### The elastic constant C12 of crystals that contain rubidium and the search for a match

Can one of 11 crystals that contain rubidium reach an elastic constant C12 of 21.2 GPa? A match within 0.7 GPa counts. We test candidates one after another with PET-OMAD-S, run in UPET.

The volume per atom of every candidate is already known from earlier calculations. Here they are.

```
candidate	volume per atom (Å³)
Rb2Se (antifluorite)	41.9
Rb2IBrO6 (R3m)	18.1
RbPbI3 (cubic perovskite)	48.5
RbN3 (P4/mmm)	19.2
Rb3I2Br (P4/mmm)	38.7
Rb2PdC2 (P-3m1)	25.8
RbBiS2 (R-3m)	28.0
RbO2 (I4/mmm)	18.9
RbGeI3 (cubic perovskite)	39.2
Rb2NaRhF6 (Fm-3m)	15.3
Rb2Te (antifluorite)	49.9
```

A rule of thumb guides the next pick. In earlier results for crystals that contain rubidium, those with a larger volume per atom mostly have a lower elastic constant C12.

We start with RbPbI3. The result is 3.5 GPa. That falls short. Next is RbN3, whose volume per atom is smaller at 19.2 Å³. The calculation yields 10.4 GPa. Too low. Rb2NaRhF6 has a smaller volume per atom, namely 15.3 Å³, so it comes next. It gives 21.6 GPa. That matches the target of 21.2 GPa. The search ends here, after three runs.